Among 11 crystals of three elements, one is sought whose mean nearest-neighbour distance equals 2.6329 Å to within 0.0300 Å. Candidates are calculated in turn with r2SCAN, using GPAW. The candidates, together with their known mean atomic mass, are as follows:

\begin{tabular}{lr}
\hline
candidate & mean atomic mass (u) \\
\hline
ScAlN2 (R3m) & 24.99 \\
Ag2BrCl (P3m1) & 82.77 \\
LiNi2Ge (Heusler) & 49.24 \\
Zn3CdO4 (Amm2) & 46.57 \\
NiIrSi4 (P4/mmm) & 60.54 \\
RbScS2 (R-3m) & 48.64 \\
GeSnTe2 (R3m) & 111.63 \\
AgInTe2 (I-42d) & 119.47 \\
MgZnSi (half-Heusler) & 39.26 \\
Sc5InN6 (P4/mmm) & 35.30 \\
Nb2VN3 (P-62m) & 46.46 \\
\hline
\end{tabular}

The selection is guided by a trend found earlier for crystals of three elements: those with a higher mean atomic mass tend to have a larger mean nearest-neighbour distance.

The search begins with ScAlN2. Its mean nearest-neighbour distance is calculated to be 1.9487 Å.

The value lies below the target. The search therefore turns to Ag2BrCl, whose mean atomic mass of 82.77 u is higher, and obtains 2.6297 Å.

This value agrees with the target of 2.6329 Å within the tolerance, so this crystal is the one sought.